Target: a volume per atom of 10.64 Å³ for Y2AlFeO6 (Fm-3m), within 0.05 Å³, reached by adjusting the pressure. Method: SevenNet-l3i5, in SevenNet. We can perform runs at 0, 5, 10 and 20 GPa, but at no other settings.

The first run, at 0 GPa, gives 10.85 Å³. The value so far is too high. Since pressure lowers the volume per atom, the next run moves to 10 GPa, which gives 10.41 Å³.

A linear estimate from the last two points puts the target near 4.8 GPa, so the run is made at 5 GPa, the closest setting available, and gives 10.64 Å³. With this the target of 10.64 Å³ is met within the tolerance, and the search is complete.